## Crystals of space group C2/m that contain selenium screened for a target shear modulus

Task: among 10 crystals of space group C2/m that contain selenium, find one with a shear modulus of 33 GPa ± 1 GPa. Candidates are calculated one by one with PET-MAD-S 1.6 in UPET.

Values of mean nearest-neighbour distance for the candidates are known from earlier calculations and are given in the following table.

| candidate | mean nearest-neighbour distance (Å) |
|---|---|
| Cd8Se5S3 | 2.7675 |
| Mg6Te4SeS | 2.7748 |
| Pb6Te3Se2S | 3.1164 |
| Pb6Te2SeS3 | 3.0357 |
| Ge3SnSe4 | 2.7638 |
| Pb4TeSeS2 | 3.0461 |
| Sn7Se5S2 | 2.9556 |
| Ge7Se5S2 | 2.6783 |
| Pb7Se5S2 | 3.0320 |
| Pb3SeS2 | 2.9932 |

Earlier results for crystals of space group C2/m that contain selenium show that those with a larger mean nearest-neighbour distance mostly have a lower shear modulus. This trend, which holds for crystals of space group C2/m that contain selenium, was used to guide the choice.

For Pb6Te3Se2S, taken first, the shear modulus is found to be 22 GPa. Too low. Next is Ge3SnSe4, whose mean nearest-neighbour distance is smaller (2.7638 Å). Result: 33 GPa. With this result the search ends, since this crystal is the one being looked for.